Among 9 crystals of space group P3m1 that contain sulfur, we look for one with a minimum direct gap of 3.280 eV, within 0.080 eV. Each candidate is calculated in turn, using LAK in VASP. Structural relaxation was carried out earlier with PBEsol and not repeated for these calculations. The candidates and their known mean atomic masses are as follows.

```
candidate   mean atomic mass (u)
ZnCd5SeS5                     72
Cd2SeS                        84
Mg3CdS4                       39
Zn3Hg3SeS5                    86
ZnPbSeS                       96
HgPbSeS                      130
CdPbSeS                      108
MgCdS2                        50
Cd5HgS6                       80
```

In earlier results for crystals of space group P3m1 that contain sulfur, candidates with a higher mean atomic mass have mostly had a smaller minimum direct gap, which points the search in a useful direction.

The first candidate is CdPbSeS, with a minimum direct gap of 2.172 eV. To bring the value up, we pick Cd5HgS6, whose mean atomic mass of 80 u is lower. This yields 1.403 eV. This is a step in the wrong direction: Cd5HgS6 departs from the target despite the rule of thumb. So the mean atomic mass does not decide everything, and we carry on. To bring the value up, we pick MgCdS2, whose mean atomic mass of 50 u is lower. This yields 2.913 eV. A linear estimate based on the last two results suggests a mean atomic mass of about 43 u. We therefore calculate Mg3CdS4, whose mean atomic mass of 39 u is the nearest remaining, and find 3.251 eV. This result is within the tolerance of the target value, so the search stops, having needed four runs.